# Which shear strain between [1-100] and [11-20] gives Al5InN6 (P3m1) the minimum direct gap we want?

Using PBEsol in GPAW, I look for the shear strain between [1-100] and [11-20] at which the minimum direct gap of Al5InN6 (P3m1) equals 1.33 eV, within 0.01 eV. Runs are available at 0, +1.8, +3.6 and +5.4 % and at no other setting.

I start at 0 % and get 1.44 eV. Because the first setting was already the last one available in its direction, a value that is too high leaves me with one side to search. I pick +1.8 % and obtain 1.38 eV. A straight line through the last two runs reaches the target at about +3.3 %. The nearest setting available is +3.6 %, and it gives 1.33 eV. That is within the tolerance, which ends the search.